The task is to find, among 10 crystals that contain sulfur, one with a density of 3.0 g/cm³, to within 0.1 g/cm³. Each candidate is calculated separately with PBEsol in VASP.

For all candidates the mean atomic mass is known beforehand. The table below gives it.

\begin{tabular}{lr}
\hline
candidate & mean atomic mass (u) \\
\hline
Cd3HgTe3S (Cm) & 119 \\
ZnSnSeS (P3m1) & 74 \\
Cd4SnTeS4 (R3m) & 82 \\
Sn6SeS5 (P-3m1) & 79 \\
Pb2TeS (R3m) & 144 \\
MgTiS3 (P1) & 34 \\
Li2TlCuS2 (P-6m2) & 58 \\
ZnBeS2 (P3m1) & 35 \\
BeAg2SiS4 (I-4) & 48 \\
Sm2CuS4 (I4/mmm) & 70 \\
\hline
\end{tabular}

For crystals that contain sulfur, previous results suggest a simple guide: where the mean atomic mass is higher, the density is mostly higher as well. The candidates are picked with this in mind.

The first candidate is Cd3HgTe3S, with a density of 6.2 g/cm³. That is too high, so the next candidate has a lower mean atomic mass: MgTiS3, with 34 u. It gives 2.9 g/cm³. This crystal meets the target of 3.0 g/cm³, and the search stops after two runs.